## Finding the pressure that gives ZnO (rock salt) a chosen transverse speed of sound

At which pressure does the transverse speed of sound of ZnO (rock salt) reach 3.30 km/s, within 0.01 km/s? Calculations with PBEsol in VASP answer this. For this question the available settings are 0, 3, 6 and 12 GPa. No other values can be computed.

At 0 GPa, the first run yields 3.16 km/s. The search began at the edge of the available settings, where the result came out too low. This leaves one direction open, and the run with 6 GPa gives 3.29 km/s. This is close enough to the target to fall within the tolerance, and the search finishes with two runs.